Which biaxial strain in the (0001) plane gives WMoS4 (P-6m2) a density of 6.30 g/cm³, within 0.02 g/cm³? To find out, we ran PBE+D3(BJ) calculations in GPAW at several settings. The calculations are restricted to the following settings: -2, -1, 0, +1 and +2 %.

We begin at 0 %, which yields 6.52 g/cm³.

With the value too high, the choice of the next setting follows from the fact that stretching a crystal usually lowers its density. Accordingly, +1 % is tried next, and it yields 6.41 g/cm³.

Based on a linear estimate through the last two runs, the target should lie at about +2.0 %. At +2 %, the nearest available setting, the result is 6.30 g/cm³.

The search is therefore complete after three runs.

For reference, every run from the preceding steps is collected here in chronological order.

```
strain (%)	density (g/cm³)
0	6.52
1	6.41
2	6.30
```